Here we have 9 crystals that contain carbon, and we want the one whose density is 13.3 g/cm³, within 0.4 g/cm³. We'll compute density candidate by candidate with PET-MAD-S 1.6 in UPET 0.3.1. We already have the mean atomic mass for every candidate, listed below.

| candidate | structure | mean atomic mass (u) |
|---|---|---|
| Hf4WC5 | Immm | 96 |
| SiGe2C2 | R3m | 39 |
| Nb4CS3 | P3m1 | 60 |
| Zr4HgGeC2 | P-6m2 | 83 |
| Ca2Sc2As2C | P-6m2 | 47 |
| Zr3HfCN3 | Amm2 | 63 |
| Si3Ge2C3 | Cmm2 | 33 |
| Ti2CS | P6_3/mmc | 35 |
| Hf5C2N3 | R-3m | 96 |

Here's a helpful pattern: among crystals that contain carbon, the mean atomic mass and the density tend to rise together. A higher mean atomic mass mostly means a higher density.

The first candidate is SiGe2C2, which gives 5.0 g/cm³.

This is too low. A crystal with a higher mean atomic mass is next. This is Hf4WC5, with a mean atomic mass of 96 u. It gives 13.3 g/cm³.

That's within the tolerance of the target, so we have found our crystal.